# The share of In replaced by Ga at which InSb (zinc blende) has the wanted bulk modulus

The question is which share of In replaced by Ga gives InSb (zinc blende) a bulk modulus of 42.3 GPa, to within 0.4 GPa. I answered it with PBE calculations in VASP 6.6.1. Runs are only available at 0, 25, 50, 75 and 100 %.

I started at 100 % and got 45.3 GPa. The value from the first run, at the edge of the available settings, is too high. That leaves one direction only, and 50 % gives 40.5 GPa. A straight line through the last two runs reaches the target at about 69 %. The nearest available setting is 75 %, which gives 42.4 GPa. That is close enough, so the search stops after three runs.